Question: which of 12 single layers has an electron affinity of 6.36 eV, within 0.10 eV? The electron affinity is calculated for one candidate at a time with vdW-DF-cx in SIESTA 5.4.2.

Earlier calculations give the following band gap for the candidates.

```
candidate	band gap (eV)
BiSbBr6	2.6
GaTe	1.6
GaN	2.3
HfSnS4	0.1
CdCl2	4.2
PtSnS4	1.2
MoO3	1.5
ZrTi2S6	0.3
NiSnBr4	0.4
CdI2	2.5
ZrSn2S6	0.8
CdBr2	3.6
```

Among single layers, those with a larger band gap have mostly had a smaller electron affinity in earlier results. The choice follows this trend.

First run on GaN: 3.03 eV.

Being below the target, this result points to a crystal with a smaller band gap. ZrTi2S6, whose band gap is 0.3 eV, gives 5.75 eV.

A smaller band gap should raise the result. Candidate HfSnS4 (0.1 eV) gives 6.33 eV.

The target was 6.36 eV, and this crystal meets it. Search stopped after three runs.